For YN (rock salt), the pressure is varied until the density reaches 5.75 g/cm³ within 0.01 g/cm³. Each run is a PBE calculation in the unnamed code. The data set covers -2, -1, 0, 0.9, 2.1, 4.5, 9, 15, 22.5 and 30 GPa and no intermediate settings.

A first calculation at 0 GPa yields 5.79 g/cm³.

It is known that pressure raises the density. With the current value too high, the next setting is −1 GPa, and it gives 5.75 g/cm³.

That result is close enough to 5.75 g/cm³, and the search stops after two runs.